We want the shear strain ε_xy at which PbSe (rock salt) has an energy above the undeformed crystal of 1.8 meV/atom, to within 0.1 meV/atom. The runs use PBEsol in the unnamed plane-wave code. The available settings are +0.29, +0.57, +0.86, +1.14, +1.43, +1.71 and +2 %. There are no runs at any other setting.

At +0.29 %, the result is 0.1 meV/atom.

The value so far is too low. Since the energy rises as the crystal is deformed further, the next setting to try is +0.86 %, on the side that this points to. It gives 0.5 meV/atom.

Same direction, one step further: +1.43 %, with 1.3 meV/atom.

Right direction, too short a step. So we go on to +1.71 %, which gives 1.8 meV/atom.

This lies within the tolerance of the target, and the search is done.